### The bulk modulus of crystals with the rock-salt structure that contain selenium and the search for a match

There are 12 crystals with the rock-salt structure that contain selenium to choose from. We want one with a bulk modulus of 61.19 GPa, give or take 2.00 GPa. Each candidate is calculated in turn with PET-OMat-S in UPET. Earlier calculations supply one number per candidate: its mean nearest-neighbour distance. The table gives these numbers.

| candidate | mean nearest-neighbour distance (Å) |
|---|---|
| ScSe | 2.74 |
| BaSe | 3.34 |
| BeSe | 2.46 |
| MgSe | 2.75 |
| PbSe | 3.11 |
| CdSe | 2.87 |
| YSe | 2.88 |
| GeSe | 2.84 |
| FeSe | 2.59 |
| ZnSe | 2.69 |
| SnSe | 3.03 |
| BiSe | 3.07 |

For crystals with the rock-salt structure that contain selenium, earlier results point one way. When the mean nearest-neighbour distance is larger, the bulk modulus is mostly lower. That helps decide which candidate to try. We start with SnSe. The result is 46.36 GPa. The result is below the target. We turn to a crystal with a smaller mean nearest-neighbour distance: GeSe, at 2.84 Å. Its result is 48.46 GPa. Too low. ZnSe has a smaller mean nearest-neighbour distance, namely 2.69 Å, so it comes next. It gives 77.95 GPa. A linear estimate points to a mean nearest-neighbour distance near 2.78 Å. The nearest remaining candidate is MgSe, with 2.75 Å. Its result is 62.98 GPa. So the search has found its crystal. It took four runs.